We seek, among 12 crystals that contain arsenic, a crystal whose volume per atom is 29.8 Å³ to within 0.7 Å³. Each candidate is calculated in turn using MACE-MPA-0 in MACE 0.3.16. The mean atomic mass is already known for each candidate:

```json
[
  {"candidate": "Mn2AsPO8", "structure": "Amm2", "mean atomic mass (u)": 28.65},
  {"candidate": "AlGa2In2SbAs4", "structure": "Cm", "mean atomic mass (u)": 81.75},
  {"candidate": "Al2AsP", "structure": "R3m", "mean atomic mass (u)": 39.96},
  {"candidate": "Hf4BiAsP2", "structure": "P-6m2", "mean atomic mass (u)": 132.48},
  {"candidate": "LiScAs2O7", "structure": "C2", "mean atomic mass (u)": 28.52},
  {"candidate": "AlGa4Sb2As3", "structure": "Cm", "mean atomic mass (u)": 77.42},
  {"candidate": "Cu3AsSe4", "structure": "P-43m", "mean atomic mass (u)": 72.68},
  {"candidate": "Al2GaInSbAs3", "structure": "Cm", "mean atomic mass (u)": 73.13},
  {"candidate": "AlGa2In2Sb2As3", "structure": "Cm", "mean atomic mass (u)": 86.44},
  {"candidate": "Ga3InSbAs2P", "structure": "Pm", "mean atomic mass (u)": 78.32},
  {"candidate": "AlIn5SbAs5", "structure": "Pm", "mean atomic mass (u)": 91.45},
  {"candidate": "KPbAs", "structure": "P6_3/mmc", "mean atomic mass (u)": 107.07}
]
```

For crystals that contain arsenic, earlier results indicate that the volume per atom is mostly larger where the mean atomic mass is higher. The choice of candidates follows this trend. We begin with Al2GaInSbAs3 and obtain 26.4 Å³. This is too low, so a crystal with a higher mean atomic mass is tried next: AlGa2In2Sb2As3, whose mean atomic mass is 86.44 u. It gives 28.2 Å³. A straight line through the last two results puts the target at a mean atomic mass of about 98.27 u. Of the remaining candidates, AlIn5SbAs5 comes nearest (91.45 u). It gives 29.6 Å³. The condition is satisfied, and the search is complete after three runs.